Among 11 crystals that contain gallium, a crystal with a minimum direct gap of 0.228 eV ± 0.050 eV is sought. Candidates are calculated one after another using GPAW 26.7.0 at the PBEsol+D3 level. The crystal structures used here had previously been relaxed with PBE+D3(BJ). The mean atomic mass is known for all candidates, as shown in the table.

```json
[
  {"candidate": "GaSe", "structure": "P-6m2", "mean atomic mass (u)": 74.35},
  {"candidate": "GaIn3S4", "structure": "P3m1", "mean atomic mass (u)": 67.80},
  {"candidate": "GaS", "structure": "P6_3mc", "mean atomic mass (u)": 50.89},
  {"candidate": "Ga2TeSe", "structure": "R3m", "mean atomic mass (u)": 86.50},
  {"candidate": "Ga8Se5S3", "structure": "P3m1", "mean atomic mass (u)": 65.55},
  {"candidate": "Ga3SeS2", "structure": "C2/m", "mean atomic mass (u)": 58.71},
  {"candidate": "Ga2SeS", "structure": "P-6m2", "mean atomic mass (u)": 62.62},
  {"candidate": "GaS", "structure": "P6_3/mmc", "mean atomic mass (u)": 50.89},
  {"candidate": "GaTlS2", "structure": "P-6m2", "mean atomic mass (u)": 84.56},
  {"candidate": "Ga4Se3S", "structure": "P3m1", "mean atomic mass (u)": 68.48},
  {"candidate": "GaInSe2", "structure": "P-6m2", "mean atomic mass (u)": 85.62}
]
```

For crystals that contain gallium, earlier results indicate that the minimum direct gap is mostly smaller where the mean atomic mass is higher. The candidates are chosen on this basis.

1. Starting with Ga8Se5S3, a value of 0.791 eV was obtained.
2. Since the value was above the target, GaInSe2 was tried next, with a higher mean atomic mass of 85.62 u. The result was 0.397 eV.
3. To bring the value down, the search moved to a higher mean atomic mass: Ga2TeSe, with 86.50 u, gave 0.208 eV.

This crystal reproduces 0.228 eV within the tolerance and is therefore the one that was looked for.